## Determination of the biaxial strain in the (0001) plane at which GaSb (wurtzite) attains a prescribed in-plane stress

For GaSb (wurtzite), the biaxial strain in the (0001) plane is sought at which the in-plane stress equals 1.1 GPa within a tolerance of 0.1 GPa. The calculations are done with vdW-DF-C09 in SIESTA. The settings for which runs can be made are limited to -1, -0.5, +0.5 and +1 %. Values between or beyond these cannot be calculated.

At −1 %, the first calculation yields −1.2 GPa.

With the value too low, the choice of the next setting follows from physics: more stretching needs more tensile stress. The run at −0.5 % gives −0.6 GPa.

Drawing a straight line through the last two points puts the target near +0.92 %. The next run is therefore made at +1 %, the nearest available setting, and gives 1.1 GPa.

The target is thus met within the tolerance, and the search concludes after three runs.